Screening crystals of space group P6_3/mmc that contain sulfur by density

Using r2SCAN in VASP 6.6.1, we calculate the density of 8 crystals of space group P6_3/mmc that contain sulfur one after another until one reaches 4.04 g/cm³ within 0.10 g/cm³. We list the known mean atomic mass of all candidates below.

\begin{tabular}{lr}
\hline
candidate & mean atomic mass (u) \\
\hline
MgS & 28.2 \\
As2S & 60.6 \\
GaS & 50.9 \\
WS2 & 82.7 \\
MoS2 & 53.4 \\
Si2S & 29.4 \\
BeS & 20.5 \\
S & 32.1 \\
\hline
\end{tabular}

In earlier results for crystals of space group P6_3/mmc that contain sulfur, the density is mostly higher where the mean atomic mass is higher. This guides which candidate we examine next. Starting with BeS, we find a density of 1.88 g/cm³. The value falls short of the target, and we choose GaS, whose mean atomic mass is higher at 50.9 u. It gives 3.77 g/cm³. The last two results place the target at a mean atomic mass of about 55.2 u on a straight line. Nearest among the remaining crystals is MoS2 (53.4 u), which gave 4.67 g/cm³. Search terminated without result. From the results so far and the search rule, the sought crystal should have a mean atomic mass between 50.9 u and 53.4 u. None of the untried candidates falls in this interval. Closest value obtained: 3.77 g/cm³, for GaS.